The question addressed here is which of 14 crystals of four elements reaches a minimum direct gap of 2.77 eV, with a tolerance of 0.10 eV. It is answered by calculating the minimum direct gap with PBEsol in GPAW 26.7.0, candidate by candidate. The crystal structures had been relaxed with r2SCAN before these calculations were performed.

The following table lists the candidates together with their mean atomic mass, which is already known.

```
candidate    structure  mean atomic mass (u)
AlInAsP         Pmn2_1                 61.92
Nb2SnPb3O9          Pm                 71.34
YNbSi2O8         I-4m2                 30.50
Sc2GeTe2Se2      I-4m2                 82.24
SrSnB2O6           R-3                 32.39
Sr2ZrTiO6       P4/mmm                 41.03
MgScS2I          I-4m2                 52.06
AlTlAg2S4          I-4                 71.92
Sc2Cd3SnO8          Cm                 48.13
YAlGa2N4           I-4                 38.92
ZrGe2SnO6        Fm-3m                 45.12
LaNb2AlO8           Cm                 39.97
Zn4Te2SeS         P3m1                 78.47
NaScW2O8           I-4                 46.97
```

Among crystals of four elements, earlier results indicate that a higher mean atomic mass mostly goes with a smaller minimum direct gap. The choice of candidates follows this trend.

The first candidate is Sr2ZrTiO6, whose minimum direct gap comes out as 2.12 eV. With the value too low, YNbSi2O8 is chosen next for its lower mean atomic mass of 30.50 u. The calculation returns 2.74 eV. The result is within the tolerance, and the search ends with this crystal.